The aim is to find, among 15 crystals of three elements, one with a refractive index of 1.89 ± 0.04. Candidates are calculated one by one with PBE in VASP 6.6.1.

For each candidate, the band gap from earlier calculations is shown in the table.

| candidate | band gap (eV) |
|---|---|
| NaTaO3 (Pnma) | 2.619 |
| NaSbO3 (R-3) | 2.643 |
| LaNO4 (I4_1/amd) | 3.393 |
| Cs2HfF6 (P-3m1) | 7.223 |
| Ba4TeSe3 (Pm-3m) | 1.891 |
| Si3SnC4 (P-43m) | 1.755 |
| Ca4S3O (Pm-3m) | 2.239 |
| Ce2ZrO6 (P-3m1) | 1.717 |
| LiMgN (half-Heusler) | 2.332 |
| HfGeO4 (Pnc2) | 3.035 |
| K2AgSb (Cmcm) | 1.178 |
| Hf3SiO8 (C2/m) | 2.731 |
| MgHfN2 (I-42d) | 2.505 |
| CaHCl (P4/nmm) | 3.909 |
| La2WO6 (R-3) | 3.044 |

Earlier results for crystals of three elements show that those with a larger band gap mostly have a lower refractive index. This guides the choice.

The first candidate is K2AgSb. Its refractive index comes out at 2.71.

To bring the value down, a crystal with a larger band gap is chosen. This is CaHCl (3.909 eV), which gives 1.87.

This meets the target of 1.89. The search ends here.